At what strain along the line at right angles to a shortest lattice vector under uniaxial stress does the mean nearest-neighbour distance of ZrTiSe2S2 (single layer) reach 2.4908 Å, within 0.0004 Å? Calculations with GFN1-xTB in tblite 0.8.0 answer this. The choice of setting is limited to 0, +0.5, +1 and +2 %.

Starting at +1 % gives a value of 2.4920 Å.
So far the result is too high. Since stretching a crystal usually moves its atoms apart, the search moves to +0.5 %. The value there is 2.4899 Å.
The target of 2.4908 Å is bracketed by +0.5 % and +1 %. These are adjacent settings. Neither result lies within the tolerance. +0.5 % gives the closest value, 2.4899 Å. On a straight line between the two, the target is reached at about +0.71 %.